### Choosing the strain along [010] under uniaxial stress that gives NiAuSn8 (C222) a wanted volume per atom

At which strain along [010] under uniaxial stress does the volume per atom of NiAuSn8 (C222) come to 24.586 Å³, within 0.009 Å³? This is answered with calculations in MACE, using MACE-MPA-0. The only settings that can be computed are -2.25, -1.5, -0.75 and 0 %.

The search starts at 0 %. The result is 24.714 Å³.

The current value is too high. From physics, stretching a crystal usually gives it more volume. The search therefore moves to −1.5 %. This run gives 24.589 Å³. This is within the tolerance of the target. The search stops here.